Calculations with SevenNet-0 in SevenNet were run one candidate at a time to find which of 10 crystals with the Heusler structure gives a lattice parameter a of 5.8474 Å within 0.0200 Å.

The table below gives the known mean atomic mass for every candidate.

<table>
<tr><th>candidate</th><th>mean atomic mass (u)</th></tr>
<tr><td>ZnCo2Ge</td><td>64.0</td></tr>
<tr><td>NbIrRu2</td><td>121.8</td></tr>
<tr><td>ScGa2Ru</td><td>71.4</td></tr>
<tr><td>RbTl2Bi</td><td>175.8</td></tr>
<tr><td>AlFe2Mo</td><td>58.7</td></tr>
<tr><td>MnFe2Ge</td><td>59.8</td></tr>
<tr><td>ZnFeCo2</td><td>59.8</td></tr>
<tr><td>HfNi2Sb</td><td>104.4</td></tr>
<tr><td>VCr2Sn</td><td>68.4</td></tr>
<tr><td>LiCo2Si</td><td>38.2</td></tr>
</table>

The choice was guided by earlier results for crystals with the Heusler structure, among which a higher mean atomic mass mostly went with a larger lattice parameter a.

The initial candidate, RbTl2Bi, yielded a lattice parameter a of 8.2758 Å. Too high. The next candidate, AlFe2Mo, had a lower mean atomic mass (58.7 u) and gave 5.8513 Å. This crystal fulfilled the target, 5.8474 Å, and the search ended after two runs.